## Tuning the effective electron mass of CrMoO6 (Amm2) by biaxial strain in the (001) plane

At which biaxial strain in the (001) plane does the effective electron mass of CrMoO6 (Amm2) come to 0.881 mₑ, within 0.006 mₑ? We answer this with PBEsol calculations in CP2K 2026.2. Runs are available at 0, +1.2, +2.4 and +3.6 % and at no other setting.

We start at +3.6 % and obtain 1.754 mₑ.
With the first run at an end setting already too high, the search continues in the one direction left open. It tries +1.2 % and obtains 0.879 mₑ.
This is within the tolerance, so the search ends.